We searched for the biaxial strain in the (001) plane that brought the minimum direct gap of B4SbAs3 (Cm) to 1.229 eV, within 0.004 eV, using PBEsol calculations performed with Quantum ESPRESSO. The grid of settings comprised -3, -2, -1 and 0 % only.

Starting at 0 %, we obtained 1.178 eV. A value that was too low came from the first run, which used an extreme setting. The remaining settings all lay on one side, so -1 % was taken next, with a result of 1.205 eV. A straight line through the last two runs reached the target at about -1.9 %. The nearest available setting was -2 %, which gave 1.232 eV. This was within the tolerance, and the search ended.